# Finding a wanted electron affinity among films that contain arsenic

My question here is which of 9 films that contain arsenic reaches an electron affinity of 4.369 eV, with a tolerance of 0.020 eV. I answered it by calculating candidates one after another with PBE+D3(BJ) in GPAW. Before these calculations, I relaxed the structures with a different method, PBEsol.

Earlier calculations provide the band gap of every candidate, and I collect them here.

```
candidate         crystal structure                    film  band gap (eV)
Al2InAsP2(100)                 Imm2                   8.0 Å          1.304
Cd2AsBr(11-20)                 P3m1                   8.3 Å          0.387
Ga2AsN(11-20)                   R3m                   3.6 Å          0.641
In3As2P(11-20)                 P3m1                   8.5 Å          1.110
AlInSbAs(11-20)                 R3m                   8.6 Å          0.903
AlInAsP(11-20)                  R3m                  12.2 Å          1.053
Al3Sb2As(11-20)                P3m1                  10.6 Å          0.551
AlIn4Sb3As2(010)                 Cm                   8.9 Å          0.962
Si15As2N18(0001)                  –  7 Å, As at the surface          1.185
```

In earlier results for films that contain arsenic, the band gap and the electron affinity have mostly moved in opposite directions, a larger band gap going with a smaller electron affinity. I follow this trend in picking the next candidate. A first calculation, for In3As2P(11-20), gives 3.805 eV. This is too low, so I turned to a crystal with a smaller band gap: Al3Sb2As(11-20), whose band gap is 0.551 eV. It gives 4.395 eV. A straight line through the last two results puts the target at a band gap of about 0.576 eV. Of the remaining candidates, Ga2AsN(11-20) comes nearest, at 0.641 eV, and it gives 3.920 eV. In all, I made three runs in this search. On the evidence of those runs and of the rule by which candidates were chosen, the crystal I was seeking should have a band gap between 0.551 eV and 0.641 eV, but no candidate left untried lies in that interval. The closest value among my results was 4.395 eV, obtained for Al3Sb2As(11-20).